The density across crystals that contain tin and how to hit a target

This section looks for a crystal among 15 crystals that contain tin whose density is 2.8 g/cm³, give or take 0.2 g/cm³. Candidates are calculated one by one with PET-OMat-S in UPET 0.3.1. The mean atomic mass is already known for each candidate and is listed below.

| candidate | structure | mean atomic mass (u) |
|---|---|---|
| Ag12SnSb3 | Fmm2 | 111.15 |
| Sn2SeS | P4/mmm | 87.11 |
| SiGeSnN4 | P2_1/m | 39.35 |
| GeSn2Pb | P-4m2 | 129.31 |
| Zn2SnS3 | P-3m1 | 57.61 |
| Sn5TeSe2S2 | R-3m | 94.32 |
| SiSn3 | P-4m2 | 96.05 |
| Cu2SnP2Cl2 | Fmm2 | 54.09 |
| Sc6SiSnB | P-6 | 47.48 |
| CuAgPtSn | F-43m | 121.30 |
| Si14GeSn | Cm | 36.53 |
| MnGaNiSn | F-43m | 75.52 |
| Sn3Sb4 | P6_3/m | 120.45 |
| TiSn3S8 | R-3m | 55.04 |
| Al3Ni4Sn | Im-3m | 54.30 |

The choice is guided by earlier results for crystals that contain tin: those whose mean atomic mass is higher mostly have a density that is higher. Our first calculation, for TiSn3S8, yields 3.9 g/cm³. With the result above the target, we try SiGeSnN4, whose mean atomic mass of 39.35 u is lower. Its result is 4.9 g/cm³. The outcome for SiGeSnN4 runs against the rule of thumb, so the mean atomic mass cannot be all that matters. We proceed with the remaining candidates. Since the result is above the target, the next candidate should have a lower mean atomic mass. We pick Si14GeSn (36.53 u), which gives 2.8 g/cm³. So this crystal is the one sought, found in three runs.